## TiC (rock salt): strain along [001] under uniaxial stress for a specified density

At which strain along [001] under uniaxial stress does TiC (rock salt) have a density of 4.84 g/cm³, within 0.01 g/cm³? This is determined with PBE calculations in SIESTA. Calculations can be set up at -2, -1, 0, +1 and +2 % and at no other settings.

At 0 %, the result is 4.87 g/cm³.

The value is too high. Since stretching a crystal usually lowers its density, the next run uses +1 %, which gives 4.84 g/cm³.

The target is met within the tolerance, which ends the search.